The in-plane stress of In4Se3S3 (P2/m) as a function of biaxial strain in the (001) plane

This section reports on a search for the biaxial strain in the (001) plane at which In4Se3S3 (P2/m) attains an in-plane stress of 2.7 GPa, with a tolerance of 0.3 GPa. All runs use r2SCAN+D3(BJ) in VASP 6.6.1. Calculations can be carried out only at the following settings: -3, -1.5, +1.5 and +3 %.

The initial run was made at −1.5 % and produced −2.2 GPa.

It is established that more stretching needs more tensile stress. Given that the value so far is too low, the next setting to examine is +3 %, and its result is 3.7 GPa.

The target lies between the results at −1.5 % and +3 %, so the next run was made at +1.5 %, which lies between them. It gave 2.0 GPa.

The available settings do not permit a result within the tolerance. The results for +1.5 % and +3 %, which are adjacent, bracket the target of 2.7 GPa without either falling inside the tolerance. The setting +1.5 % comes nearest, with 2.0 GPa, and linear interpolation gives an estimate of about +2.1 % for the target.